For CuBiSCl2 (Cmcm) I looked for the strain along [010] under uniaxial stress that gives a volume per atom of 22.360 Å³, accepting a deviation of up to 0.020 Å³. The calculations were done with PBE in GPAW. My runs are limited to -3, -2, -1 and 0 %.

A first calculation at -1 % yields 22.592 Å³. Status: the value is too high. From physics, stretching a crystal usually gives it more volume. I therefore ran -3 % next, which returned 22.366 Å³. That meets the target within tolerance. I ended the search after two runs.